Calculations with PBEsol in Quantum ESPRESSO 7.5 are used to search 12 films with (100) faces for one with an ionisation energy of 3.427 eV, within 0.200 eV. Only one candidate is calculated at a time.

Earlier calculations provide the mean nearest-neighbour distance for every candidate, as given in the following table.

```
candidate       crystal structure                    film  mean nearest-neighbour distance (Å)
Sr2TiSnO6(100)               I4/m                   5.6 Å                                2.002
Sr4CoCuN4(100)               C2/m                  12.4 Å                                2.080
MnZnCl2F2(100)               Cmmm                  10.2 Å                                2.139
NaZnSb(100)                P4/nmm                   4.4 Å                                2.753
HfMoO5(100)                Pmn2_1                   3.8 Å                                1.853
NaLaCd4P4(100)               P2/m                   7.0 Å                                2.605
Pb4TeSe2S(100)             I4/mmm                  12.3 Å                                2.863
GeO2(100)                       –  11 Å, O at the surface                                1.858
RbAuO2(100)                  Cmcm                   7.1 Å                                2.177
GeSnO4(100)                  Cmmm                   6.5 Å                                1.893
Ga2InN3(100)               Cmc2_1                  14.9 Å                                1.951
CsTlP2S6(100)                Imm2                  14.2 Å                                2.285
```

For films with (100) faces, earlier results indicate that the ionisation energy is mostly lower where the mean nearest-neighbour distance is larger. This trend is used in choosing the next candidate. The first candidate chosen is MnZnCl2F2(100). Its ionisation energy is calculated as 5.958 eV. Since the result exceeds the target, the next candidate should have a larger mean nearest-neighbour distance. NaLaCd4P4(100) is chosen (2.605 Å), and 4.333 eV is obtained. The value lies above the target. A candidate with a larger mean nearest-neighbour distance is therefore needed, and NaZnSb(100), with 2.753 Å, is calculated, giving 3.353 eV. This crystal meets the target within the tolerance, and no further candidates are examined after three runs.